We have 9 crystals that contain arsenic, and we want to find one with a band gap of 0.9 eV, within 0.1 eV. The band gap is calculated with B3PW91 in PySCF 2.15.1, one candidate at a time. These calculations did not relax the structures themselves. The structures had already been relaxed with PBEsol. To guide the search, we can use the mean atomic mass, which is known for all candidates. Here it is:

| candidate | mean atomic mass (u) |
|---|---|
| In4As3P (P-43m) | 89.38 |
| AlCuAs2P2 (C2) | 50.39 |
| CdSnAs2 (P-4m2) | 95.24 |
| In2SbAs (P-4m2) | 106.58 |
| AlGaIn2As4 (P3m1) | 78.25 |
| K4AgAuSbAs (Cm) | 82.24 |
| GaIn2AsP2 (Imm2) | 72.71 |
| Al3GaSbAs3 (Pmm2) | 62.15 |
| KNa2As (Heusler) | 40.00 |

Among crystals that contain arsenic, a higher mean atomic mass mostly goes together with a smaller band gap, as earlier results show. This gives us a useful hint for choosing the next candidate. To begin, we calculate KNa2As and obtain a band gap of 1.8 eV. The result is above the target. Moving to a higher mean atomic mass leads to Al3GaSbAs3, whose mean atomic mass is 62.15 u. The calculation gives 2.0 eV. This is further from the target than before, which the rule of thumb did not predict for Al3GaSbAs3. Clearly, other things besides the mean atomic mass play a part. We keep searching. Since the value exceeds the target, the next candidate should have a higher mean atomic mass. The calculation for In4As3P, whose mean atomic mass is 89.38 u, gives 0.8 eV. We can stop here: this crystal meets the target of 0.9 eV.